## Finding the pressure that gives Bi2S2O (P4/nmm) a chosen density

In this part I wanted to find out at which pressure the density of Bi2S2O (P4/nmm) reaches 8.10 g/cm³, within 0.04 g/cm³. To answer this I ran calculations with HSE06+D3 in VASP. My calculations are limited to the settings 0, 2, 4 and 8 GPa.

For a starting point I chose 0 GPa. This gave 7.67 g/cm³.

The value so far was too low. Since pressure raises the density, I moved to 2 GPa, which gave 7.89 g/cm³.

A linear estimate from the last two runs put the target at about 3.9 GPa. I could not use that value exactly, so I ran 4 GPa instead and obtained 8.10 g/cm³.

Since this lies within the tolerance, I took it as the final result and stopped.